Identifying a crystal of suitable elastic constant C44 among crystals of space group P-3m1

The task is to identify which of 9 crystals of space group P-3m1 reaches an elastic constant C44 of 27.37 GPa within 5.00 GPa. Calculations with PET-OMAD-S+D3(BJ) in UPET 0.3.1 treat one candidate at a time. Earlier calculations give the volume per atom of each candidate, listed in the following table.

\begin{tabular}{lr}
\hline
candidate & volume per atom (Å³) \\
\hline
BaNa2S2 & 25.3 \\
Y3Sc2InN6 & 12.6 \\
BaAg2S2 & 21.9 \\
K2BaS2 & 30.2 \\
Sc2Ga3InN6 & 10.3 \\
YGaIn4N6 & 12.1 \\
LiGaSe2 & 18.0 \\
Sc2Al3InN6 & 9.7 \\
YSc2N3 & 11.9 \\
\hline
\end{tabular}

Among crystals of space group P-3m1, a larger volume per atom mostly goes with a smaller value of elastic constant C44, according to earlier results. The search makes use of this. The first candidate is YSc2N3, with an elastic constant C44 of 163.21 GPa. The result lies above the target. The search therefore moves to K2BaS2, whose volume per atom is larger at 30.2 Å³, and obtains 17.07 GPa. Because the result is too low, BaNa2S2 is calculated next. Its volume per atom of 25.3 Å³ is smaller, and it yields 25.18 GPa. This crystal fulfils the condition, which concludes the search.